**Biaxial strain in the (010) plane required for a given in-plane stress of V2ZnO6 (C2/m)**

This entry determines the biaxial strain in the (010) plane at which the in-plane stress of V2ZnO6 (C2/m) reaches 1.89 GPa, within 0.20 GPa, using PBEsol calculations in VASP 6.6.1. Calculations are available only at the following settings: -3, -1.5, +1.5 and +3 %.

The search begins at +1.5 %, with a result of 1.29 GPa. Given that more stretching needs more tensile stress, and that the present result is too low, the search continues with +3 %. The value there is 1.89 GPa. The search is complete after two runs, since the result lies within the tolerance.